At which biaxial strain in the (0001) plane does the volume per atom of AlGaO3 (R-3) reach 9.42 Å³, within 0.02 Å³? We answer this with PBE calculations in VASP. We can run calculations at -1.5, -0.75, 0, +0.75 and +1.5 %, and at no other settings.

At +1.5 %, the starting point, the result is 9.62 Å³.
So far the value is too high. Since stretching a crystal usually gives it more volume, the next run moves to the side that this points to, with 0 %, and gives 9.42 Å³.
With the result inside the tolerance around the target of 9.42 Å³, the search is complete.